**Search over strain along [0001] under uniaxial stress for a target volume per atom in TaNb3N4 (P-6m2)**

This record follows a search for the strain along [0001] under uniaxial stress that brings the volume per atom of TaNb3N4 (P-6m2) to 10.75 Å³, within 0.01 Å³. All runs used PBEsol in VASP. Results can be looked up for the settings -1.5, -0.75, 0, +0.75 and +1.5 %, but not for any intermediate setting.

The search begins with a run at -1.5 %. The result is 10.55 Å³. At this point the result is too low. It is known that stretching a crystal usually gives it more volume. The search therefore continues with -0.75 %, and the value becomes 10.60 Å³. A straight line through the last two runs reaches the target at about +1.50 %. The nearest setting available is +1.5 %, which gives 10.75 Å³. Since this is within the tolerance, the search is complete.